We searched among 13 crystals of three elements for one with an effective electron mass of 0.32 mₑ, within 0.02 mₑ, calculating the effective electron mass with rSCAN in VASP for one candidate at a time. The following table gives, for each candidate, the minimum direct gap known from earlier calculations.

```
candidate        minimum direct gap (eV)
ScAlN2 (R-3m)                        3.0
SiCO4 (P2_1)                         7.4
CsTlCl3 (Fm-3m)                      1.8
GaAlSb2 (P-4m2)                      0.8
AlGa2As3 (Imm2)                      1.4
NaTlCl3 (Fm-3m)                      1.7
AlHO2 (Pnma)                         6.7
Al4CdO7 (C2/c)                       3.8
LiInTe2 (I-42d)                      1.9
ScNbO4 (P2/c)                        3.8
GaInP2 (P-4m2)                       1.3
TiSiC2 (R3m)                         1.6
Al3As2P (P3m1)                       2.7
```

Among crystals of three elements, earlier results indicate that a larger minimum direct gap is mostly accompanied by a larger effective electron mass. This relation was used to select the next candidate. The first candidate, AlHO2, gives an effective electron mass of 0.41 mₑ. As the value lies above the target, the search continued with Al4CdO7, which has a smaller minimum direct gap of 3.8 eV and gives 0.42 mₑ. Contrary to the rule of thumb, the result for Al4CdO7 moved away from the target, indicating that the minimum direct gap is not the sole factor, and the search continued with the remaining candidates. As the value lies above the target, the search continued with Al3As2P, which has a smaller minimum direct gap of 2.7 eV and gives 0.32 mₑ. Its value matches the target of 0.32 mₑ within the tolerance, so this is the crystal that was sought.